At what biaxial strain in the (010) plane does the mean nearest-neighbour distance of Si2GeSnC2 (Imm2) reach 2.0475 Å, within 0.0005 Å? Calculations with r2SCAN in VASP are used to answer this. The available settings are limited to -0.75, 0, +0.75 and +1.5 %.

We start at -0.75 %, which gives 2.0440 Å. It is known that stretching a crystal usually moves its atoms apart. With the value so far too low, the search moves to 0 %, which yields 2.0473 Å. This meets the target of 2.0475 Å within the tolerance, and no further runs are needed.